Solving for the strain along [0001] under uniaxial stress at which Ti (hcp) reaches a target maximum zone-centre phonon frequency without LO shift

Task: find the strain along [0001] under uniaxial stress that brings the maximum zone-centre phonon frequency without LO shift of Ti (hcp) to 171.25 cm⁻¹. The result may deviate by 0.20 cm⁻¹. We compute with PBE in VASP. The available settings are 0, +0.75, +1.5 and +2.25 %. No others can be used.

A run at 0 % comes first. It returns 179.90 cm⁻¹. An extreme setting was tried first. The value there is too high. Only one direction is left open. Setting +0.75 % is run next. It yields 174.14 cm⁻¹.

Right direction, too small a step. The next run goes further, to +2.25 %. It returns 170.82 cm⁻¹. The runs at +0.75 % and +2.25 % lie on either side of the target. A run at +1.5 %, between them, follows. It returns 171.30 cm⁻¹. The result is close enough to 171.25 cm⁻¹. No further run is needed.